Locating a given minimum direct gap among crystals that contain titanium

This record addresses the following question: which of 10 crystals that contain titanium has a minimum direct gap of 2.11 eV, within 0.10 eV? The minimum direct gap is calculated for one candidate at a time with PBEsol in GPAW 26.7.0.

The table below lists, for each candidate, the formation energy obtained in earlier calculations.

\begin{tabular}{lrr}
\hline
candidate & structure & formation energy (eV/atom) \\
\hline
Ba2TiSnO6 & Pmm2 & -2.7422 \\
BaTiO3 & Amm2 & -3.1865 \\
HfTiSe4 & I4\_1/amd & -0.9071 \\
TiO2 & Fd-3m & -2.9853 \\
Ca2TiPbO6 & I4/m & -2.4414 \\
CdTiO3 & R-3c & -2.2866 \\
KLaTiO4 & P4/nmm & -3.0548 \\
Zr2TiSiO8 & I-4 & -3.2394 \\
TiSnPb2O6 & Amm2 & -1.9069 \\
TiMnO3 & R3c & -2.3504 \\
\hline
\end{tabular}

For crystals that contain titanium, earlier results indicate that formation energy and minimum direct gap mostly move in opposite directions. Candidates with a higher formation energy are therefore expected to have a smaller minimum direct gap. Calculated first, BaTiO3 has a minimum direct gap of 2.40 eV. The value is above the target. Next comes a crystal with a higher formation energy: TiO2, at −2.9853 eV/atom. Its result is 3.31 eV. Contrary to the tendency assumed, TiO2 gives a result further from the target. Other factors besides the formation energy evidently play a part. As the result exceeds the target, the next candidate should have a higher formation energy. CdTiO3, with −2.2866 eV/atom, yields 2.12 eV. With this result the target of 2.11 eV is met within the tolerance, and this crystal is therefore the answer.